The task is to find the biaxial strain in the (010) plane at which the density of LaFeO3 (Pnma) reaches 7.108 g/cm³, within 0.010 g/cm³. We answer it with PBEsol calculations in VASP 6.6.1. Calculations are available only at 0, +0.75, +1.5 and +2.25 %, so the answer has to be chosen from among these settings.

A first calculation at 0 % yields 7.208 g/cm³. We know that stretching a crystal usually lowers its density. With the value so far too high, this tells us to continue with +1.5 %, and that run yields 7.081 g/cm³. Because the target is enclosed by the runs at 0 % and +1.5 %, we try +0.75 % between them and find 7.146 g/cm³. The target of 7.108 g/cm³ lies between the results for +0.75 % and +1.5 %, which are neighbouring settings, yet neither result is within the tolerance. The closer of the two is +1.5 %, with 7.081 g/cm³, and a straight line between the two results reaches the target at about +1.19 %.